### Shear strain between [110] and [001] as a means to set the mean nearest-neighbour distance of BeTe (zinc blende)

For BeTe (zinc blende), the mean nearest-neighbour distance is to reach 2.4174 Å, within 0.0020 Å. The shear strain between [110] and [001] needed for this is found with PBEsol calculations in VASP 6.6.1. Runs are available only at 0, +2.25, +4.5 and +6.75 %.

A first run is made at 0 %. The result is 2.4301 Å.

Too high a result at the end of the range leaves only one direction open. The first run gave such a result. The next run therefore uses +2.25 %. It yields 2.4180 Å. That is within the tolerance, so no further run is needed.